Finding a wanted refractive index among crystals that contain fluorine

Find one of 13 crystals that contain fluorine whose refractive index is 1.70, within 0.02. You compute the candidates one after another using PBE+D3(BJ) in the unnamed plane-wave code.

We start from known values. The next table gives the minimum direct gap of each candidate from earlier work.

| candidate | structure | minimum direct gap (eV) |
|---|---|---|
| PF5 | I4/m | 6.015 |
| GeF4 | I4/mmm | 4.176 |
| NbF5 | I4/m | 4.529 |
| SnF4 | I4/mmm | 3.441 |
| ZrHfF8 | C222 | 5.788 |
| PbF4 | I4/mmm | 2.183 |
| LiAsF4 | C2/m | 3.223 |
| Sc2Br3F3 | R3 | 3.166 |
| AsH4F | Cmc2_1 | 4.899 |
| TaF5 | I4/m | 5.176 |
| BaSnF4 | P4/nmm | 3.591 |
| BiF5 | I4/m | 2.343 |
| AsF5 | I4/m | 3.993 |

We pick candidates with a simple rule that holds for crystals that contain fluorine: a larger minimum direct gap usually comes with a lower refractive index.

For AsF5, the first candidate, you obtain 1.45.

That is too low, so the next candidate has a smaller minimum direct gap: PbF4, with 2.183 eV. It gives 1.73.

Joining the last two results by a straight line, you expect the target at a minimum direct gap of about 2.377 eV. You pick BiF5, at 2.343 eV, and get 1.61.

After three runs, the search stops. The results and the search rule put the minimum direct gap of the wanted crystal between 2.183 eV and 2.343 eV. No untried candidate falls in this window, so the search returns no crystal. Of all results, PbF4 comes closest, with 1.73.